**Search over pressure for a target lattice parameter b of LaAlCu2O4 (C2/m)**

For LaAlCu2O4 (C2/m), I searched for the pressure that brings the lattice parameter b to 3.1278 Å ± 0.0080 Å. All runs used PBEsol in VASP. In this setup, runs are possible only at 0, 2.5, 5 and 10 GPa.

I began with a run at 0 GPa, which gave 3.2857 Å. The last value was too high. Because pressure usually shortens the lattice parameters, I chose 5 GPa for the next run, and it gave 3.1981 Å. From a straight line through the last two runs I expected the target near 9.0 GPa. The run at 10 GPa, the nearest setting, gave 3.1235 Å. The result lies within the tolerance of the target, so no further runs are needed.